Which of the crystals that contain lutetium has the wanted Fermi velocity

Goal: a Fermi velocity of 4.5 ×10⁵ m/s, to within 0.2 ×10⁵ m/s. The candidates are 9 crystals that contain lutetium. PBE calculations in the unnamed code are run for one at a time.

Each candidate comes with a known mean atomic mass:

| candidate | structure | mean atomic mass (u) |
|---|---|---|
| LuYIn2 | Heusler | 123 |
| SmLuIn2 | Heusler | 139 |
| LuAg2 | I4/mmm | 130 |
| LuHf | WC type | 177 |
| LuMg3 | Cu3Au type | 62 |
| TmLuIn2 | Heusler | 143 |
| LuIn3 | Cu3Au type | 130 |
| ErLu | WC type | 171 |
| GdLuIn2 | Heusler | 140 |

For crystals that contain lutetium, earlier results help. When the mean atomic mass is higher, the Fermi velocity is mostly lower. The choice follows this trend.

We start with SmLuIn2. The result is 1.3 ×10⁵ m/s. The value is below the target. Next is LuYIn2, with a lower mean atomic mass of 123 u. It gives 4.4 ×10⁵ m/s. The result matches 4.5 ×10⁵ m/s within the tolerance. The search among the crystals stops here.